## Which biaxial strain in its plane yields the wanted electron affinity for WMoS4 (single layer)

Task: find the biaxial strain in its plane at which the electron affinity of WMoS4 (single layer) reaches 4.06 eV, within 0.02 eV. Calculations with PBEsol in GPAW answer this. Runs are possible only at -1.5, 0, +1.5 and +3 %.

Run one: +3 %, giving 4.51 eV. Already at an end of the range, the first run gave a value that is too high. That leaves settings on one side only. Next is +1.5 %, which gives 4.28 eV.

From the last two runs, a linear estimate gives roughly +0.1 %. 0 % is the nearest setting on offer, and it yields 4.05 eV. That is within the tolerance of the target, so the search ends.

Below, each run from the text above appears in sequence.

| strain (%) | electron affinity (eV) |
|---|---|
| 3 | 4.51 |
| 1.5 | 4.28 |
| 0 | 4.05 |